Using MACE-MPA-0 in MACE 0.3.16, we determine the biaxial strain in the (11-20) plane at which LaLuAl2O6 (P-3m1) attains a volume per atom of 12.689 Å³, to within 0.010 Å³. We compute this quantity only at 0, +0.75, +1.5 and +2.25 %.

At +0.75 %, the calculation yields 12.538 Å³. Because stretching a crystal usually gives it more volume and the present value is too low, we choose +1.5 % as the next setting. It gives 12.607 Å³. The straight line through the two most recent points crosses the target at roughly +2.39 %. Running at +2.25 %, as close as the settings allow, gives 12.688 Å³. With this value inside the tolerance around the target of 12.689 Å³, the search concludes.